For SiGe (P3m1), we look for the biaxial strain in the (0001) plane that brings the maximum zone-centre phonon frequency without LO shift to 459.4 cm⁻¹, allowing a deviation of 0.7 cm⁻¹, and we do so by running PBE calculations in GPAW 26.7.0. The calculations, however, can be carried out only at -0.8, 0, +0.8 and +1.6 %, so any answer has to come from among these settings.

The search opens with a run at 0 %, which gives 466.5 cm⁻¹.

The value is above the target, but from one run alone we cannot tell in which direction to go. A second run at +0.8 % gives 459.9 cm⁻¹. Since this is within the tolerance of the target, the search ends at this point.